Density of Mo (bcc) as a function of pressure

This entry determines the pressure at which the density of Mo (bcc) reaches 10.358 g/cm³, within 0.010 g/cm³, using PBE calculations in VASP. Of all possible settings, only 0, 2.5, 5 and 7.5 GPa are covered by calculations.

A first calculation at 0 GPa returns 10.082 g/cm³.

At this point the value is too low. From physics, pressure raises the density, so 2.5 GPa comes next, with a result of 10.178 g/cm³.

The last two runs, joined by a straight line, point to roughly 7.2 GPa. 7.5 GPa is the closest setting available and yields 10.360 g/cm³.

Here the result is close enough to 10.358 g/cm³ to fall within the tolerance, which ends the search.

The runs described above are listed below in the order in which they were made.

| pressure (GPa) | density (g/cm³) |
|---|---|
| 0 | 10.082 |
| 2.5 | 10.178 |
| 7.5 | 10.360 |